### Search among crystals of space group Pm for a target volume per atom

Target: a volume per atom of 10.07 Å³, within 0.20 Å³. Candidates: 11 crystals of space group Pm. Each is calculated with PBEsol in VASP, one at a time. We already have the mean atomic mass for every candidate, as follows.

| candidate | mean atomic mass (u) |
|---|---|
| ZrTi2NiSi4 | 44.7 |
| HfPt4Si3 | 130.4 |
| BaZr2PbO6 | 62.3 |
| LaLuAl2O6 | 46.4 |
| Zr4HfAlN6 | 54.5 |
| Cd4TeSe2S | 95.9 |
| NiPdIr2Si4 | 82.7 |
| TaNb2V3N6 | 50.3 |
| ScAl2BN4 | 20.7 |
| Sc3In2As3N8 | 43.8 |
| HfTi3Si2Ge2 | 65.4 |

For crystals of space group Pm, a higher mean atomic mass mostly goes with a larger volume per atom. The choice of candidate follows this.

1. First candidate: Zr4HfAlN6. Result: 11.24 Å³.
2. To bring the value down, a crystal with a lower mean atomic mass is chosen. This is LaLuAl2O6 (46.4 u), which gives 12.00 Å³.
3. This goes against the rule of thumb: LaLuAl2O6 moved the value away from the target. So the mean atomic mass alone does not decide it. We continue. To bring the value down, a crystal with a lower mean atomic mass is chosen. This is Sc3In2As3N8 (43.8 u), which gives 14.75 Å³.
4. Sc3In2As3N8 did not follow the expected trend. Its result moved away from the target, so the mean atomic mass does not explain everything. The search continues. To bring the value down, a crystal with a lower mean atomic mass is chosen. This is ScAl2BN4 (20.7 u), which gives 10.09 Å³.

This meets the target of 10.07 Å³. The search ends here.